**Finding a target Debye temperature among crystals of space group Pmm2**

Goal: a Debye temperature of 332.50 K, to within 10.00 K. The candidates are 13 crystals of space group Pmm2. r2SCAN calculations in VASP are run for one at a time.

We already have the mean atomic mass for all candidates:

```
candidate	mean atomic mass (u)
Ga4Sb3P	84.39
GaInAsP	72.61
TiWN2	64.93
InCuSeS	72.35
AlGaPN	35.42
Ga4SbAs3	78.18
Al4SbAs2P	51.31
Hg4TeSe3	145.86
Al4SbAs3	56.81
In2AsP	83.88
AlGaIn2Sb4	101.67
Ga4As3P	66.83
SiGe	50.36
```

The choice is guided by earlier results. In crystals of space group Pmm2, a higher mean atomic mass mostly comes with a lower Debye temperature.

We start with Ga4Sb3P. The result is 299.52 K.

Below target, so the search turns to a lower mean atomic mass. Ga4SbAs3 has 78.18 u and gives 326.14 K.

That is close enough to 332.50 K. The search ends after two runs.